### Identification of a crystal with a given minimum direct gap among crystals that contain zinc

The question is which of 11 crystals that contain zinc has a minimum direct gap of 0.62 eV, within 0.07 eV. The minimum direct gap is calculated for one candidate at a time with PBE+D3(BJ) in GPAW 26.7.0. Structural relaxation preceded the calculations and was carried out with PBEsol. The following table lists the candidates together with the mean atomic mass of each, already known.

| candidate | structure | mean atomic mass (u) |
|---|---|---|
| ZnBeO2 | I-42d | 26.6 |
| MgZn2CdS4 | P3m1 | 49.5 |
| MgZnAsF | P3m1 | 45.9 |
| MgZnO2 | P-4m2 | 30.4 |
| ZnS | wurtzite | 48.7 |
| ZnCd7S8 | P3m1 | 69.3 |
| Mg2Zn3CdSe6 | P3m1 | 69.2 |
| Mg2ZnCdS4 | P4mm | 44.3 |
| Zn2InAgTe4 | I-42m | 108.0 |
| ZnGeN2 | Pna2_1 | 41.5 |
| MgZnHgTe3 | P3m1 | 112.2 |

Among crystals that contain zinc, a higher mean atomic mass has mostly gone with a smaller minimum direct gap in earlier results, and the choice is made accordingly. Starting with MgZnO2, one obtains 1.99 eV. The result exceeds the target. The next candidate is therefore ZnCd7S8, whose mean atomic mass is higher at 69.3 u. Its result is 1.23 eV. A straight line through the two latest results reaches the target at a mean atomic mass near 100.5 u. With 108.0 u, Zn2InAgTe4 is the nearest remaining candidate and gives 0.65 eV. The crystal sought has thereby been found, after three runs in total.